We want to find the pressure that brings the minimum direct gap of Zr2TiGeO8 (Cm) to 3.596 eV, with a tolerance of 0.005 eV, using LDA calculations in GPAW 26.7.0. The crystal structures used here had been relaxed beforehand with another method, r2SCAN. We are restricted to the settings 0, 5, 10, 15 and 20 GPa, and no other runs can be performed.

Starting at 0 GPa, we find 3.519 eV. The value from the first run, made at an extreme setting, is too low. Because no setting lies further out on that side, the search must turn toward the others, and the next run, with 5 GPa, gives 3.553 eV. A linear estimate from the last two points puts the target at roughly 11.3 GPa, so the next run is at 10 GPa, the nearest setting we can use. It yields 3.579 eV. If the last two results are joined by a straight line, the target falls at about 13.3 GPa. We calculate at 15 GPa, the available setting nearest to it, and get 3.595 eV. Since this is close enough to the target of 3.596 eV, no further runs are needed.